The question for ZrO2 (P4_2/nmc) is at which pressure its lattice parameter a reaches 3.5415 Å, within 0.0010 Å. We answer it with LDA calculations in SIESTA. The setup allows runs at 0, 1.5, 3 and 6 GPa only, and nothing in between.

A first run at 0 GPa yields 3.5683 Å. Our current value was too high. Physics helps here: pressure usually shortens the lattice parameters. That fixes the side of the next setting, 3 GPa, and the run there gave 3.5549 Å.

Drawing a straight line through the last two results puts the target at roughly 6.0 GPa. The next run was therefore at 6 GPa, the nearest available setting, and gives 3.5419 Å. The value is within the tolerance, and we stopped the search at this point, after three runs in total.